The aim was a maximum zone-centre phonon frequency without LO shift of 793.6 cm⁻¹ for SnSiO4 (Cmmm), with a tolerance of 0.9 cm⁻¹, reached by varying the strain along [100] under uniaxial stress. All runs were done in VASP 6.6.1 at the PBE level. Runs were available for -1, -0.5, 0, +0.5 and +1 %, and only for these.

The search began at 0 %, which gave 801.6 cm⁻¹. Too high so far. The direction could not be told from one run, so a run at +0.5 % was added, which gave 797.5 cm⁻¹. The straight line through the last two points crossed the target at about +0.98 %. At +1 %, the nearest setting, the result was 794.0 cm⁻¹. The result lay within the tolerance of the target, so no further runs were made.